How the strain along [001] under uniaxial stress sets the minimum direct gap of Si2N2O (Cmc2_1)

Our aim is a minimum direct gap of 4.83 eV for Si2N2O (Cmc2_1), within 0.02 eV, by choosing the strain along [001] under uniaxial stress. We find the right setting through PBEsol calculations done with VASP. We are restricted here to a fixed set of settings, namely -1, 0, +1 and +2 %.

At 0 %, the first calculation yields 4.94 eV. Since the result is too high and one run does not show which way to move, a second run follows at −1 %. It yields 5.00 eV. Fitting a straight line to the last two points, we expect the target at roughly +1.8 %. The closest available choice, +2 %, yields 4.78 eV. A linear estimate from the last two runs points to about +1.3 %. The nearest setting we can use is +1 %, and it gives 4.86 eV. Since the neighbouring settings +1 % and +2 % give results on either side of the target of 4.83 eV, and both fall outside the tolerance, the search cannot succeed with the settings available. The nearer result belongs to +1 %, at 4.86 eV. Linear interpolation between the two suggests a setting of about +1.4 %.

The table below lists all the runs described above, in the order in which they were carried out.

| strain (%) | minimum direct gap (eV) |
|---|---|
| 0 | 4.94 |
| −1 | 5.00 |
| 2 | 4.78 |
| 1 | 4.86 |